The aim of this series of runs is to find the biaxial strain in the (001) plane at which the strain normal to the plane of CdZnS2 (P-4m2) reaches -1.78 %, within 0.30 %. Each run is a PBEsol calculation in Quantum ESPRESSO. The settings available for runs are -2.4, -1.2, +1.2 and +2.4 %, and each run uses exactly one of them.

The search begins at +2.4 %, where the result is -3.26 %. The value so far was too low, and since a crystal that is stretched in a plane usually gets thinner across it, the search moved to -1.2 %, which gave 1.54 %.

According to a linear estimate based on the last two runs, the target is reached at about +1.3 %. The nearest available setting is +1.2 %, where the result is -1.62 %. This is within the tolerance of the target, so the search ended here after three runs.